Matching a set density of states near the Fermi level among films that contain iridium

Among 13 films that contain iridium, the search looks for a density of states near the Fermi level of 0.72 states/eV per atom, within 0.05 states/eV per atom. Each candidate is calculated in turn with PBE in VASP. The table lists the mean nearest-neighbour distance of every candidate, taken from earlier calculations.

```
candidate	crystal structure	film	mean nearest-neighbour distance (Å)
LaNiIrAs2(100)	P4/nmm	4.4 Å	2.48
NiIrGe2(100)	Pmn2_1	3.6 Å	2.42
IrW(001)	Pmma	14.6 Å	2.72
IrRu(001)	Pmmn	19.0 Å	2.66
ZrIr3(111)	Cu3Au type	9.2 Å	2.75
Ni2AuIr(110)	Pmmm	8.7 Å	2.55
TiIrO4(010)	Cmmm	9.8 Å	1.95
PtIrSi2(010)	P2_1/m	8.9 Å	2.38
RhIr(110)	Pmmm	4.4 Å	2.64
PtIr(100)	C2/m	4.5 Å	2.68
Nb2Ni3Ir3(111)	–	9 Å, Ni at the surface	2.54
Pd2Ir2SiGe(11-20)	P3m1	6.2 Å	2.43
Al9Ir2(001)	P2_1/c	8.7 Å	2.50
```

Guide for films that contain iridium, from earlier results: a larger mean nearest-neighbour distance mostly comes with a higher density of states near the Fermi level.

For Ni2AuIr(110), the first candidate, the result is 1.47 states/eV per atom. Too high. Next comes NiIrGe2(100), with a smaller mean nearest-neighbour distance of 2.42 Å, giving 0.74 states/eV per atom. This is the crystal that was sought, and the search ends.